### Tuning the density of CsAuO (I4/mmm) by share of Au replaced by Ag

The question is at which share of Au replaced by Ag the density of CsAuO (I4/mmm) reaches 6.9 g/cm³, to within 0.1 g/cm³. We answer it by calculation with r2SCAN+rVV10 in the unnamed code. It is worth stating the constraint explicitly: the only settings available for runs are 0, 25, 50, 75 and 100 %.

The first calculation is done at 75 %. It gives 5.9 g/cm³.
We are too low, but one run does not show which direction raises the value. A second run at 50 % gives 6.4 g/cm³.
From a linear estimate based on the last two runs, the target should lie near 25 %. The run at 25 %, as close as the settings allow, gives 6.9 g/cm³.
This result is within the tolerance, so the search is finished.

The table below lists every run described above, in the order in which they were made.

```
share replaced (%)  density (g/cm³)
75                              5.9
50                              6.4
25                              6.9
```